Target: a maximum zone-centre phonon frequency without LO shift of 458 cm⁻¹, within 10 cm⁻¹, among 10 crystals of space group I4/mcm. Candidates are run one by one with PBEsol in the unnamed plane-wave code.

For each candidate, the bulk modulus from earlier calculations is as follows.

```
candidate  bulk modulus (GPa)
CuIr2                  283.80
In2Ni                   90.77
In2Rh                   93.63
Th2InH4                104.13
FeBi2                   78.02
Th2Zn                   75.69
Al5Pt                  110.19
Hf2Co                  143.00
Nb2Ni                  208.14
VMo4Si2Ge              240.46
```

Among crystals of space group I4/mcm, a higher bulk modulus has mostly gone with a higher maximum zone-centre phonon frequency without LO shift in earlier results, and the choice follows this.

Hf2Co is run first and yields 227 cm⁻¹. Too low. Next comes Nb2Ni, with a higher bulk modulus of 208.14 GPa, giving 318 cm⁻¹. Too low, so next is VMo4Si2Ge, with its higher bulk modulus (240.46 GPa). It comes out at 410 cm⁻¹. The result falls short, so the search moves to a higher bulk modulus: CuIr2 (283.80 GPa) yields 462 cm⁻¹. This is the crystal that was sought, and the search ends.